The task is to identify which of 12 crystals that contain tin reaches a shear modulus of 80.31 GPa within 4.00 GPa. Calculations with PBE in the unnamed code treat one candidate at a time.

The following table reports the mean nearest-neighbour distance of each candidate from earlier calculations.

```
candidate           mean nearest-neighbour distance (Å)
Si4SnC5 (R3m)                                     1.912
Si2Ge3Sn (Cmc2_1)                                 2.462
Ni3SnPbS2 (R-3m)                                  2.366
KLaZrSnO6 (I4/mmm)                                2.218
Cd2SnSe3 (P-3m1)                                  2.904
Sn3Te2S (P-3m1)                                   3.076
Si2SnC3 (Cm)                                      1.935
SiGeSn2O8 (P2/m)                                  1.901
NaLiSn4As4 (P2/m)                                 2.769
GeSnC2 (R3m)                                      2.042
SrSn2PbO6 (Fm-3m)                                 2.228
MgSnN2 (R3m)                                      2.065
```

Within crystals that contain tin, earlier results link a larger mean nearest-neighbour distance to a smaller value of shear modulus in most cases. The candidates are chosen accordingly. The first candidate is Si2SnC3, with a shear modulus of 132.35 GPa. To bring the value down, the next candidate is Ni3SnPbS2, with a larger mean nearest-neighbour distance of 2.366 Å. Its result is 26.34 GPa. From a linear estimate, the target corresponds to a mean nearest-neighbour distance of about 2.147 Å. The search continues with KLaZrSnO6, whose mean nearest-neighbour distance of 2.218 Å is nearest, and obtains 82.91 GPa. The crystal therefore meets the requirement, and no further candidate is examined.